This search looks for the strain along [110] under uniaxial stress that gives NbAs (I4_1md) a mean nearest-neighbour distance of 2.625 Å, within 0.003 Å. All runs use PET-OMat-S in UPET. Calculations can be done for -2.25, -1.5, -0.75 and 0 % and for no other settings.

First setting 0 %. The value comes out as 2.635 Å. Current value: too high. Since stretching a crystal usually moves its atoms apart, the search moves toward -0.75 %. The run at -0.75 % gives 2.632 Å. The last two points on a straight line give about -2.50 % for the target. The run goes to -2.25 %, the nearest option, and gives 2.606 Å. A straight line through the last two runs reaches the target at about -1.15 %. The nearest available setting is -1.5 %. It gives 2.619 Å. The target 2.625 Å lies between the results for -1.5 % and -0.75 %. These two are neighbours among the available settings. Both results are outside the tolerance. The closest is -1.5 %, at 2.619 Å. Linear interpolation puts the target at about -1.15 %.